**Target minimum direct gap among crystals of two elements**

Here I try to find, out of 11 crystals of two elements, one whose minimum direct gap is 5.5 eV within 0.2 eV. Each candidate is calculated separately with PBEsol in VASP. I used structures that had been relaxed beforehand with PBE.

The mean atomic mass of each candidate is already known and is listed below.

\begin{tabular}{lrr}
\hline
candidate & structure & mean atomic mass (u) \\
\hline
In2O3 & Ia-3 & 55.53 \\
La2O3 & P-3m1 & 65.16 \\
PbS & rock salt & 119.63 \\
Si2Sn & Imm2 & 58.29 \\
P2Te3 & Pnma & 88.95 \\
ZrSe2 & I-42d & 83.06 \\
HfO2 & I4\_1/amd & 70.16 \\
Na2S & Pnma & 26.01 \\
SiO2 & P4\_12\_12 & 20.03 \\
In2O3 & Pbcn & 55.53 \\
GeSe2 & I-42d & 76.86 \\
\hline
\end{tabular}

For crystals of two elements, a higher mean atomic mass has mostly gone with a smaller minimum direct gap in earlier results, and this guided my choice.

1. Starting with La2O3, I obtain a minimum direct gap of 3.9 eV.
2. That is too low, so I take a crystal with a lower mean atomic mass next: Na2S, with 26.01 u. It gives 2.1 eV.
3. Contrary to the rule of thumb, Na2S took the value further from the target. The mean atomic mass clearly does not decide everything, and I go on. To bring the value up, I pick SiO2, with a lower mean atomic mass (20.03 u), and get 5.5 eV.

So this crystal is the one I was looking for, found after three runs.